This search runs through 13 films that contain phosphorus one by one. It stops at an ionisation energy of 5.75 eV, within 0.10 eV. All calculations use HSE06 in VASP. These calculations start from structures relaxed with r2SCAN. Earlier calculations supply the band gap for each candidate. The table below gives them.

| candidate | crystal structure | film | band gap (eV) |
|---|---|---|---|
| Al4GaAsP4(11-20) | R3m | 7.8 Å | 2.0 |
| AlGa3PN3(010) | Cm | 6.7 Å | 2.7 |
| In4CdP4Se(11-20) | R3m | 4.2 Å | 2.5 |
| AlInP2(100) | Pmn2_1 | 8.0 Å | 2.7 |
| AlP(110) | zinc blende | 13.5 Å | 1.8 |
| B5Sb2AsP2(11-20) | R3m | 6.9 Å | 1.0 |
| SrCaPCl(110) | P4/mmm | 15.2 Å | 1.4 |
| Al4Sb2AsP(010) | Cm | 10.4 Å | 1.1 |
| B3AsP2(11-20) | P3m1 | 8.1 Å | 1.3 |
| Al4SbAsP2(11-20) | R3m | 10.1 Å | 1.1 |
| In3SbAsP(100) | Imm2 | 4.4 Å | 1.7 |
| SrZrPI(11-20) | R3m | 4.0 Å | 0.3 |
| GaInP2(11-20) | P3m1 | 10.0 Å | 2.1 |

For films that contain phosphorus, band gap and ionisation energy tend to rise together. Earlier results show a larger band gap mostly paired with a higher ionisation energy. This steers the choice.

In4CdP4Se(11-20) is calculated first. It gives 5.86 eV. The result is too high. Next is GaInP2(11-20), with a smaller band gap (2.1 eV). It gives 5.70 eV. This is the crystal that was looked for. The search took two runs.